The aim was to find, among 9 crystals that contain selenium, one whose Young's modulus is 122 GPa to within 3 GPa. I used r2SCAN in VASP and calculated one candidate at a time. I start from the volumes per atom obtained in earlier calculations, which the table below gives for each candidate.

| candidate | structure | volume per atom (Å³) |
|---|---|---|
| Ca3SnSe4 | Pm-3m | 26.54 |
| GePbSe2 | P4/mmm | 26.02 |
| Sn2SeO3 | R-3m | 17.11 |
| SrSe | rock salt | 30.95 |
| ScTlSe2 | R-3m | 26.22 |
| Rh3Ge2Se2 | R-3m | 17.05 |
| CaSnSe2 | P4/mmm | 26.83 |
| Ga4Te2Se3S | Cm | 28.30 |
| CsKCdSe2 | P-4m2 | 35.55 |

I relied on a trend seen in earlier results for crystals that contain selenium: where the volume per atom is larger, the Young's modulus mostly falls.

I started with CaSnSe2, which gives 77 GPa. The result lies below the target, so the next candidate was Sn2SeO3, with a smaller volume per atom of 17.11 Å³. Its result is 120 GPa. I stopped at Sn2SeO3, which gives 120 GPa and so meets the target.